We looked for a crystal among 11 crystals that contain caesium whose formation energy is -0.763 eV/atom, with a tolerance of 0.040 eV/atom. Each candidate was calculated in turn with PBE in GPAW.

The known mean atomic mass values of the candidates are these:

```
candidate     structure  mean atomic mass (u)
Cs2Se          P6_3/mmc                   115
Cs4Te5Se             Cm                   125
CsPbI3             Pnma                   144
Cs4AgF5            C2/m                    73
Cs3KAg2BiSb          Pm                   123
CsPbBr2Cl        P4/mmm                   107
CsRbLu2Se4           P1                   111
Cs6Cl4O            R-3c                    87
Cs2AgAuI3Cl3       Fmm2                   106
Cs5AgSe3          P-62m                   112
Cs2HF              R-3m                    71
```

Previous results for crystals that contain caesium suggest that the mean atomic mass and the formation energy tend to rise together: a higher mean atomic mass mostly means a higher formation energy. We let this guide our choice. We started with Cs2Se, which gives -1.012 eV/atom. This is lower than we want, so we went to Cs4Te5Se, whose mean atomic mass of 125 u is higher. We get -0.756 eV/atom. This crystal fits the target of -0.763 eV/atom, and the search ends after two runs.